Which shear strain between [11-20] and [1-100] brings the mean nearest-neighbour distance of TiNbS4 (P-6m2) to 2.4409 Å, give or take 0.0006 Å? The answer comes from r2SCAN+D3(BJ) calculations in VASP 6.6.1. Results are available for 0, +1.12, +2.25 and +3.38 %, and nowhere in between.

The first run, at 0 %, gives 2.4521 Å. With the first run at an extreme setting and a result above the target, there is no room to go further out. The search continues with +1.12 % and obtains 2.4482 Å. A linear estimate from the previous two runs gives about +3.2 %. Next comes +3.38 %, the nearest available setting, with 2.4407 Å. Since this lies within the tolerance of the target, no further runs are needed.